**Matching a target ionisation energy within films that contain magnesium**

One at a time, candidates from 12 films that contain magnesium are calculated with LAK in VASP 6.6.1, until one shows an ionisation energy of 5.718 eV within 0.080 eV. All structures used here had previously been relaxed with PBEsol. The candidates and their band gap, as found in earlier calculations, are as follows.

| candidate | crystal structure | film | band gap (eV) |
|---|---|---|---|
| MgWO4(001) | P2/c | 4.9 Å | 5.0 |
| MgSnN2(11-20) | P3m1 | 3.4 Å | 1.6 |
| Mg2TeSe(11-20) | – | 9 Å, Se at the surface | 3.5 |
| MgZnNF(11-20) | P-6m2 | 7.0 Å | 1.7 |
| CaMgTe2(11-20) | P3m1 | 4.7 Å | 2.9 |
| Mg3ZnSnO5(100) | – | 9 Å, Sn at the surface | 1.1 |
| MgTiBi2O6(11-20) | R-3 | 11.3 Å | 2.4 |
| MgCdSeS(11-20) | R3m | 8.3 Å | 2.9 |
| Mg2ZnCdS4(11-20) | R-3m | 7.4 Å | 1.7 |
| NaMgAs(001) | P4/nmm | 14.2 Å | 1.7 |
| Mg4ZnO5(100) | – | 9 Å, Mg at the surface | 0.3 |
| MgGe3SnO8(100) | – | 10 Å, Sn at the surface | 4.0 |

In earlier results for films that contain magnesium, band gap and ionisation energy have mostly risen together, a larger band gap going with a higher ionisation energy. This helps decide which candidate to try.

1. The search starts with NaMgAs(001), whose ionisation energy comes out as 3.192 eV.
2. To bring the value up, a crystal with a larger band gap is chosen: MgGe3SnO8(100), at 4.0 eV. It gives 6.349 eV.
3. Joining the last two results with a straight line points to a band gap of roughly 3.5 eV. Of those left, Mg2TeSe(11-20), at 3.5 eV, is nearest. It gives 6.433 eV.
4. The result for Mg2TeSe(11-20) moved away from the target, against the rule of thumb, so the band gap is not all that counts. The search continues. To bring the value down, a crystal with a smaller band gap is chosen: CaMgTe2(11-20), at 2.9 eV. It gives 5.697 eV.

Since the value is within the tolerance, this crystal is the answer, and no further crystals need to be checked.